The task is to find the biaxial strain in its plane that gives GaTe (single layer) a minimum direct gap of 2.083 eV within 0.030 eV. Each run is a PBEsol calculation in GPAW. We can run the calculations at -1, 0, +1 and +2 % and at no other setting.

The first run is at +1 % and gives 1.762 eV.

Too low, and one result says nothing about the direction. The next run, at 0 %, gives 1.989 eV.

The change was in the right direction but fell short, so I continued to -1 %, which gives 2.094 eV.

That meets the target within the tolerance, and the search ends there.